We searched among 9 crystals of space group Pmma for one with a mean nearest-neighbour distance of 2.010 Å, within 0.020 Å, calculating the mean nearest-neighbour distance with rigid-ion Morse in LAMMPS for one candidate at a time.

As a guide to the search, the table below lists the mean atomic mass of each candidate, which is already known.

<table>
<tr><th>candidate</th><th>mean atomic mass (u)</th></tr>
<tr><td>GeSnO4</td><td>43</td></tr>
<tr><td>Zr2TiSnO8</td><td>40</td></tr>
<tr><td>SiGeO4</td><td>27</td></tr>
<tr><td>ZrSiO4</td><td>31</td></tr>
<tr><td>BaSrTi2O6</td><td>42</td></tr>
<tr><td>MgZrAl2O6</td><td>27</td></tr>
<tr><td>TiSiO4</td><td>23</td></tr>
<tr><td>Sr2SiGeO6</td><td>37</td></tr>
<tr><td>ZrSnO4</td><td>46</td></tr>
</table>

Among crystals of space group Pmma, earlier results indicate that a higher mean atomic mass is mostly accompanied by a larger mean nearest-neighbour distance. This relation was used to select the next candidate.

The initial calculation, for TiSiO4, gives 1.663 Å. The value falls short of the target, and we therefore selected Zr2TiSnO8, whose mean atomic mass of 40 u is higher. Its calculation gives 2.023 Å. Its value matches the target of 2.010 Å within the tolerance, so this is the crystal that was sought.